Selecting from crystals of space group R-3m that contain nitrogen by band gap

Among 11 crystals of space group R-3m that contain nitrogen, one with a band gap of 0.334 eV within 0.050 eV is sought. optB88-vdW calculations in SIESTA, one candidate at a time. The structures used had been relaxed with PBEsol. Each candidate with its mean atomic mass, known beforehand:

```
candidate,mean atomic mass (u)
ScInN2,46.9
AlGa4N5,37.6
Sc6InN7,34.5
Sc4AlN5,27.7
Ti4AlN5,28.8
ScGaIn2N4,50.0
GaInN2,53.1
Y2ScGaN4,43.6
ScGaN2,35.7
AlIn4N5,55.6
Y4AlN5,45.3
```

For crystals of space group R-3m that contain nitrogen, earlier results link a higher mean atomic mass mostly to a larger band gap. The choice of candidates follows this. For ScGaIn2N4, the first candidate, band gap is 1.135 eV. Above the target, so a lower mean atomic mass is tried next. AlGa4N5, at 37.6 u, gives 0.922 eV. The value is above the target, so the next candidate has a lower mean atomic mass. This is Ti4AlN5 (28.8 u), which gives 0.000 eV. A straight line through the last two results puts the target at a mean atomic mass of about 32.0 u. Nearest among those left is Sc6InN7 (34.5 u), giving 0.299 eV. This crystal is the one looked for, and the search ends here.